Among 10 films that contain oxygen, one with a surface energy of 1.028 J/m², within 0.040 J/m², was searched for by calculating candidates one by one with SevenNet-l3i5 in SevenNet 0.13.0. Earlier calculations provide the mean nearest-neighbour distance for every candidate, as given below.

```json
[
  {"candidate": "AlGaO3(10-11)", "crystal structure": "R-3", "film": "16.1 Å", "mean nearest-neighbour distance (Å)": 1.86},
  {"candidate": "ScInO3(11-20)", "crystal structure": "R3c", "film": "5.4 Å", "mean nearest-neighbour distance (Å)": 2.05},
  {"candidate": "TiVO4(100)", "crystal structure": "P-42_1m", "film": "9.1 Å", "mean nearest-neighbour distance (Å)": 1.84},
  {"candidate": "GaInO3(001)", "crystal structure": "C2/m", "film": "5.9 Å", "mean nearest-neighbour distance (Å)": 1.91},
  {"candidate": "Cs2O(11-20)", "crystal structure": "R-3m", "film": "4.1 Å", "mean nearest-neighbour distance (Å)": 2.64},
  {"candidate": "Mg5ZnO6(100)", "crystal structure": "C2/m", "film": "6.4 Å", "mean nearest-neighbour distance (Å)": 2.12},
  {"candidate": "LaAlO3(100)", "crystal structure": "I4/mcm", "film": "10.8 Å", "mean nearest-neighbour distance (Å)": 1.98},
  {"candidate": "MgSiO3(11-20)", "crystal structure": "R-3", "film": "7.1 Å", "mean nearest-neighbour distance (Å)": 1.78},
  {"candidate": "BaCeO2F2(11-20)", "crystal structure": "R3m", "film": "4.1 Å", "mean nearest-neighbour distance (Å)": 2.26},
  {"candidate": "YTaO4(010)", "crystal structure": "P2/c", "film": "16.6 Å", "mean nearest-neighbour distance (Å)": 1.98}
]
```

For films that contain oxygen, earlier results indicate that the surface energy is mostly lower where the mean nearest-neighbour distance is larger. This served as a guide in the search.

Starting with BaCeO2F2(11-20), we obtain a surface energy of 0.384 J/m².

Next, GaInO3(001) was chosen for its smaller mean nearest-neighbour distance of 1.91 Å, since the previous value was too low. It yields 1.019 J/m².

The search among crystals stopped here, with the sought crystal identified after two runs.